This section identifies which of 10 tellurium-doped crystals has a gap between filled and empty levels of 0.136 eV, within 0.020 eV. The gap between filled and empty levels is calculated for one candidate at a time with rev-vdW-DF2 in VASP. Earlier calculations give the distance to the site's neighbours of each candidate, as listed in the following table.

| candidate | crystal structure | defect | mean distance to neighbours (Å) |
|---|---|---|---|
| GeSb2Se4 | – | Te-doped, sheet, cell of 28 atoms | 2.98 |
| CrWSe4 | P-6m2 | Te-doped, cell of 24 atoms | 2.71 |
| Ga3InSe4 | P3m1 | Te-doped, cell of 32 atoms | 2.66 |
| W3MoSe8 | P-6m2 | Te-doped, cell of 36 atoms | 2.72 |
| BiSI | Pnma | Te-doped, cell of 24 atoms | 3.14 |
| TiS3 | P2_1/m | Te-doped, cell of 32 atoms | 2.40 |
| WMoSe3S | P3m1 | Te-doped, cell of 24 atoms | 2.71 |
| GeSnSe2 | Pmn2_1 | Te-doped, cell of 32 atoms | 2.97 |
| SbI3 | R-3 | Te-doped, cell of 32 atoms | 2.97 |
| InI | Cmcm | Te-doped, cell of 24 atoms | 3.16 |

For tellurium-doped crystals, previous results show a smaller gap between filled and empty levels in most cases where the distance to the site's neighbours is larger. This relation directs the search.

1. Calculated first, Te-doped CrWSe4 has a gap between filled and empty levels of 0.272 eV.
2. Since the result is too high, Te-doped W3MoSe8 is chosen next for its larger distance to the site's neighbours (2.72 Å). Its calculation yields 0.789 eV.
3. The result for Te-doped W3MoSe8 moved away from the target, contrary to the rule of thumb, so the distance to the site's neighbours does not determine the outcome alone. The search continues. A result above the target calls for a crystal with a larger distance to the site's neighbours. The next candidate, Te-doped BiSI (3.14 Å), gives 0.154 eV.

This crystal thus meets the target of 0.136 eV within the tolerance and ends the search after three runs.